From 13 crystals of space group P3m1 that contain carbon, a crystal is to be identified whose elastic constant C12 is 109.7 GPa, within 5.0 GPa. The elastic constant C12 is obtained one candidate at a time from PBEsol calculations in GPAW 26.7.0. The values of formation energy from earlier calculations are collected in the following table.

```
candidate  formation energy (eV/atom)
Si3SnC4                        0.1240
TaVC                          -0.5277
Si2PbC3                        0.5294
K2Sn2TeC                       0.2475
SiPbC2                         0.8425
Si3GeC4                       -0.0779
TaWC                          -0.3896
Ge3Sn2C                        0.4135
TaNbC                         -0.6135
WMoC                          -0.0903
WMoSiC                        -0.1137
NbWSiC                        -0.2088
HfWC                          -0.4503
```

The choice is guided by earlier results for crystals of space group P3m1 that contain carbon: where the formation energy is higher, the elastic constant C12 mostly takes a smaller value.

1. Starting with Si2PbC3, the calculated elastic constant C12 is 85.5 GPa.
2. Since the value is too low, a candidate with a lower formation energy is chosen, namely Ge3Sn2C (0.4135 eV/atom). The calculation gives 47.2 GPa.
3. For Ge3Sn2C, the result moved in the wrong direction, which shows that the formation energy is not the sole guide. The search is continued. To raise the result, the search moves to a lower formation energy: Si3GeC4, with -0.0779 eV/atom, gives 112.3 GPa.

This crystal therefore satisfies the condition, and the search ends after three runs.